Calculations with PET-MAD-S 1.6 in UPET 0.3.1 were performed for one candidate at a time, to identify which of 10 crystals that contain indium has a Young's modulus of 84 GPa within 8 GPa. The candidates and their mean nearest-neighbour distances, as obtained in earlier calculations, are as follows.

| candidate | structure | mean nearest-neighbour distance (Å) |
|---|---|---|
| In4TeS3 | C2/m | 2.581 |
| Al2In3Sb2P3 | Cm | 2.491 |
| AlGa4InN6 | P3m1 | 1.946 |
| In2BN3 | Cmc2_1 | 1.781 |
| Al2In3Sb4As | Cm | 2.654 |
| ScInGeTe4 | Cmme | 2.942 |
| SrIn2 | P6/mmm | 3.088 |
| Al4In2SbAs3P2 | Cm | 2.456 |
| Al3Ga2InP6 | Cm | 2.374 |
| InBSbN | R3m | 1.884 |

Within crystals that contain indium, earlier results link a larger mean nearest-neighbour distance to a lower Young's modulus in most cases. The candidates were chosen on this basis.

The search starts with SrIn2, which gives 62 GPa. Too low. Moving to a smaller mean nearest-neighbour distance, the next candidate is ScInGeTe4 (2.942 Å), which yields 56 GPa. Contrary to the expected trend, the result for ScInGeTe4 is further from the target. The mean nearest-neighbour distance is therefore not all that counts. Further candidates were calculated. Since the value falls short of the target, Al2In3Sb4As was taken next because of its smaller mean nearest-neighbour distance of 2.654 Å. The result is 61 GPa. This is below the target, so a crystal with a smaller mean nearest-neighbour distance was chosen next: Al2In3Sb2P3, whose mean nearest-neighbour distance is 2.491 Å. It gives 76 GPa. This crystal meets the criterion, and the search stops here.